At what biaxial strain in the (001) plane does the volume per atom of Cd3Hg2Te3S2 (Cm) come to 28.54 Å³, to within 0.05 Å³? I looked for it with LDA, run in the unnamed plane-wave code. The settings available to me are -3, -1.5, 0, +1.5 and +3 %, and nothing in between.

The first run, at 0 %, gives 29.15 Å³. The current value is too high. The relevant fact here is that stretching a crystal usually gives it more volume. Following it, the next setting is -1.5 %. That run gives 28.87 Å³. The linear estimate from the last two runs is about -3.3 %. I used -3 %, the closest setting, and got 28.55 Å³. That result meets the target within the tolerance. No further runs are needed.